Target: a band gap of 0.733 eV (tolerance 0.070 eV) among 11 crystals of space group Cc. I run PBE in CP2K 2026.2 on one candidate after another.

Earlier calculations give the following volume per atom for the candidates:

```json
[
  {"candidate": "AlGaInN3", "volume per atom (Å³)": 12.726},
  {"candidate": "Ga2CdO4", "volume per atom (Å³)": 14.098},
  {"candidate": "AlCuSeS", "volume per atom (Å³)": 20.492},
  {"candidate": "TiGeN2O", "volume per atom (Å³)": 15.911},
  {"candidate": "Au2SnS3", "volume per atom (Å³)": 32.943},
  {"candidate": "Al2GaSb3", "volume per atom (Å³)": 30.297},
  {"candidate": "InHgAsS3", "volume per atom (Å³)": 26.553},
  {"candidate": "BaHfGe2Cl", "volume per atom (Å³)": 27.547},
  {"candidate": "MgZn2O3", "volume per atom (Å³)": 12.497},
  {"candidate": "Ge2SiN4", "volume per atom (Å³)": 11.066},
  {"candidate": "Ga2SeS2", "volume per atom (Å³)": 23.829}
]
```

My choice follows earlier results for crystals of space group Cc, in which a larger volume per atom mostly came with a smaller band gap.

I begin with Ge2SiN4 and get 2.281 eV.

Since the value is too high, I pick BaHfGe2Cl, whose volume per atom is larger at 27.547 Å³. Result: 0.000 eV.

The linear estimate from the last two results is a volume per atom of roughly 22.251 Å³. The closest remaining candidate is Ga2SeS2, at 23.829 Å³. Result: 0.966 eV.

A straight line through the last two results puts the target at a volume per atom of about 24.726 Å³. Of the candidates left, InHgAsS3 is nearest (26.553 Å³), and it gives 0.767 eV.

This crystal meets the target of 0.733 eV, and the search is over.